### Selecting films with (100) faces that contain arsenic by their ionisation energy

We looked for an ionisation energy of 4.37 eV, within 0.10 eV, among 12 films with (100) faces that contain arsenic. One candidate at a time was calculated with r2SCAN in the unnamed code. The following table reports, for each candidate, the mean nearest-neighbour distance obtained in earlier calculations.

| candidate | crystal structure | film | mean nearest-neighbour distance (Å) |
|---|---|---|---|
| GaIn4Bi3As2(100) | I-4m2 | 4.6 Å | 2.6986 |
| Ga6Sb2AsP3(100) | C2 | 12.3 Å | 2.4108 |
| In3AsP2(100) | Imm2 | 6.3 Å | 2.5524 |
| Al2Ga3Sb4As(100) | Imm2 | 4.3 Å | 2.5512 |
| Ga5Sb3As2(100) | Imm2 | 6.3 Å | 2.5267 |
| CsRb4Ca2As3(100) | I4/mmm | 10.9 Å | 3.2933 |
| SrRu2As2(100) | I4/mmm | 4.2 Å | 2.5490 |
| Al2CuAsSe2(100) | I-4m2 | 3.9 Å | 2.3588 |
| In2BAs3(100) | Imm2 | 3.9 Å | 2.2089 |
| La5As4P(100) | Immm | 8.6 Å | 2.9160 |
| Ga5AsP3N(100) | Imm2 | 3.8 Å | 2.1758 |
| Ba2MgAs2(100) | Cmc2_1 | 4.5 Å | 2.7976 |

In earlier results for films with (100) faces that contain arsenic, crystals whose mean nearest-neighbour distance is larger mostly have a lower ionisation energy. We rely on this trend when selecting candidates. For the first candidate, SrRu2As2(100), the ionisation energy came out as 4.52 eV. The last result exceeded the target. We therefore moved to a larger mean nearest-neighbour distance and calculated Al2Ga3Sb4As(100) (2.5512 Å), obtaining 5.15 eV. For Al2Ga3Sb4As(100), the result went in the wrong direction. The mean nearest-neighbour distance alone therefore does not settle the outcome. With the result above the target, we turned to Ba2MgAs2(100), whose mean nearest-neighbour distance of 2.7976 Å is larger. It yielded 2.51 eV. Drawing a straight line through the last two results gives a mean nearest-neighbour distance of about 2.6240 Å for the target. We chose In3AsP2(100), at 2.5524 Å, and obtained 5.32 eV. A linear estimate based on the last two results points to a mean nearest-neighbour distance of about 2.6353 Å. The next candidate was therefore GaIn4Bi3As2(100), at 2.6986 Å, which gave 4.38 eV. It is therefore the crystal that was looked for. The search required five runs.